# Screening crystals of space group C2/m that contain oxygen by band gap

Which of 8 crystals of space group C2/m that contain oxygen has a band gap of 2.57 eV, within 0.03 eV? We calculated the band gap one candidate at a time with r2SCAN+rVV10 in the unnamed code. For each candidate the mean atomic mass was known beforehand, as the table shows.

| candidate | mean atomic mass (u) |
|---|---|
| K2WO4 | 47 |
| TiO2 | 27 |
| CaV2O6 | 26 |
| Ta2O5 | 63 |
| Nb2O5 | 38 |
| Hf2N2O | 80 |
| TeO3 | 44 |
| Ga2O3 | 37 |

Earlier results for crystals of space group C2/m that contain oxygen show that those with a higher mean atomic mass mostly have a smaller band gap, which guides the choice among these candidates. We started with Hf2N2O, which gives 2.36 eV. Since the result is too low, we chose Ta2O5, whose mean atomic mass is lower at 63 u, and obtained 2.58 eV. That is close enough to the target, 2.57 eV, and the search ends with this crystal after two runs.